Question: which of 10 crystals that contain sulfur reaches an elastic constant C44 of 55 GPa, to within 1 GPa? Candidates are run one after another with SevenNet-l3i5 in SevenNet.

Earlier calculations give the volume per atom of each candidate, listed below.

| candidate | volume per atom (Å³) |
|---|---|
| Zn3CdSe2S2 (P3m1) | 23.313 |
| Cd4TeSeS2 (P3m1) | 29.500 |
| Cd2Hg2SeS3 (P3m1) | 27.625 |
| Cd6Se5S (R3) | 29.321 |
| Zn3CdSe3S (R3m) | 24.236 |
| GeSnS2 (P4/mmm) | 22.701 |
| Gd8Se3SO8 (P-3m1) | 18.076 |
| BeCd2Se2S (I-4m2) | 24.203 |
| Li3SbTe3S (R3m) | 34.631 |
| Zr2TeS3 (R-3m) | 25.829 |

Earlier results for crystals that contain sulfur show that those with a larger volume per atom mostly have a lower elastic constant C44. This helps decide which candidate to try next.

A first calculation for Zr2TeS3 gives an elastic constant C44 of 20 GPa.

The result is below the target, so the next candidate should have a smaller volume per atom. Gd8Se3SO8, with 18.076 Å³, comes out at 56 GPa.

That fits, so the search stops with this crystal.